### How to search crystals of space group Pmm2 that contain platinum for a target minimum optical phonon frequency

Which of these 9 crystals of space group Pmm2 that contain platinum has a minimum optical phonon frequency of 12.95 cm⁻¹, to within 2.00 cm⁻¹? To find out, we calculate the minimum optical phonon frequency for one candidate at a time, using MACE-MPA-0 in MACE. Here are the candidates together with their volumes per atom, taken from earlier calculations.

```
candidate    volume per atom (Å³)
Ga2Cd3Pt3                   18.45
Co2Ni6Pd3Pt                 12.58
Fe3Ni4Pd4Pt                 13.30
Al2Cd3Pt3                   18.12
FeNi2Pt                     12.53
Zn5Pt3                      14.74
In2Cd3Pt3                   18.88
CoNiPt2                     13.60
NbPt2Mo                     15.81
```

Let us use what is already known about crystals of space group Pmm2 that contain platinum. For these crystals, earlier results show that a larger volume per atom mostly comes with a lower minimum optical phonon frequency, and this helps us decide which candidate to try.

First we take Zn5Pt3, for which the minimum optical phonon frequency is 59.92 cm⁻¹. The result is above the target. Moving to a larger volume per atom leads to In2Cd3Pt3, whose volume per atom is 18.88 Å³. The calculation gives 11.95 cm⁻¹. This matches the target of 12.95 cm⁻¹, so this crystal is the one we were looking for. The search took two runs.